# On the choice of share of Ni replaced by Co for a given formation energy of Al7Ni5Pt2 (P2/m)

The question addressed is which share of Ni replaced by Co brings the formation energy of Al7Ni5Pt2 (P2/m) to -0.717 eV/atom, within 0.003 eV/atom. Answers are obtained from BEEF-vdW calculations carried out in VASP 6.6.1. Within this study, a crystal can be evaluated at 0, 20, 80 and 100 % only.

The first run, at 80 %, gives -0.689 eV/atom. The value is too high. Since one run alone does not indicate the direction, a further calculation is performed at 0 %. It yields -0.734 eV/atom. According to a linear estimate based on the last two runs, the target should be met at about 30 %. At 20 %, the nearest setting that can be used, the result is -0.719 eV/atom. The result lies within the tolerance, so the search is concluded.